## Finding the strain along [11-20] under uniaxial stress that gives Al3Ga2P5 (R3m) a target band gap

This workflow looks for the strain along [11-20] under uniaxial stress that brings the band gap of Al3Ga2P5 (R3m) to 1.38 eV, with a tolerance of 0.02 eV. The calculations use PBEsol in VASP. Only the settings 0, +1.2, +2.4 and +3.6 % can be computed.

The starting point is 0 %, and the result there is 1.43 eV.

The first run used the setting at one end of the available range, and its result was too high. Only settings on one side of it remain, so the next run uses +1.2 %, which gives 1.35 eV. At this point the search stops with no match. The results for 0 % and +1.2 % enclose the target of 1.38 eV, but both lie outside the tolerance, and no setting exists between them. The closest result belongs to +1.2 %, which gives 1.35 eV. A straight line through the two results meets the target at about +0.8 %.